The task is to pick, from 12 crystals that contain selenium, the one whose maximum atomic spin moment is 0.9 μB within 0.1 μB. We work through the candidates one by one, using PBE in VASP 6.6.1. The following table collects the density of states near the Fermi level of each candidate from earlier calculations.

| candidate | structure | DOS within 0.2 eV of the Fermi level (states/eV per atom) |
|---|---|---|
| TiCrSe2 | P-3m1 | 0.63 |
| La2AlFeSe6 | P4/mmm | 0.73 |
| BaVSe3 | P6_3/mmc | 0.74 |
| MnCu2SnSe4 | I-42m | 0.19 |
| MnNiTeSe | P3m1 | 0.47 |
| Mn2Cd2Te3Se | P3m1 | 0.31 |
| Co3Si2SeS | R3m | 0.54 |
| Mn2Zn2Te3Se | P3m1 | 0.38 |
| SrCaCrBiSe6 | F-43m | 0.82 |
| CaMnSe3 | I4/mcm | 0.33 |
| MnCrSe2 | P-3m1 | 0.53 |
| KNaCo4Se4 | C2/m | 0.79 |

A useful pattern from earlier results: among crystals that contain selenium, a higher density of states near the Fermi level mostly comes with a smaller maximum atomic spin moment. We will use this as a guide.

The first candidate is BaVSe3, and its maximum atomic spin moment comes out as 1.2 μB. To bring the value down toward the target, we try KNaCo4Se4, with a higher density of states near the Fermi level of 0.79 states/eV per atom. The result is 0.9 μB. This is within the tolerance of the target, so this crystal is the one we were looking for.